The question was which of these 10 crystals that contain zinc has an effective hole mass of 0.19 mₑ, give or take 0.02 mₑ. I ran the candidates one by one with PBEsol in VASP. From earlier calculations, the candidates have the following minimum direct gaps.

| candidate | structure | minimum direct gap (eV) |
|---|---|---|
| CaMgZn2Sn2Se8 | C2 | 1.3 |
| ZnCd3Te4 | P-43m | 0.8 |
| Mg2Zn2CdS5 | R3m | 1.7 |
| Zn3Cd3Te5S | Cm | 0.6 |
| ZnCd2Te3 | Imm2 | 0.8 |
| Zn8Te7Se | Pmm2 | 1.0 |
| Mg2Zn3O5 | I-4m2 | 1.3 |
| Zn6TeSe3S2 | Pm | 0.9 |
| Mg3ZnCd2Te6 | Cm | 1.3 |
| MgZn2Hg2Te5 | I-4m2 | 0.3 |

Earlier results for crystals that contain zinc show that those with a larger minimum direct gap mostly have a larger effective hole mass. I used that to pick the next candidate.

The first run was for MgZn2Hg2Te5. It gave an effective hole mass of 0.11 mₑ. Too low. Next was Zn3Cd3Te5S, with a larger minimum direct gap of 0.6 eV. The result was 0.18 mₑ. That matches 0.19 mₑ within the tolerance. This is the one. It took two runs.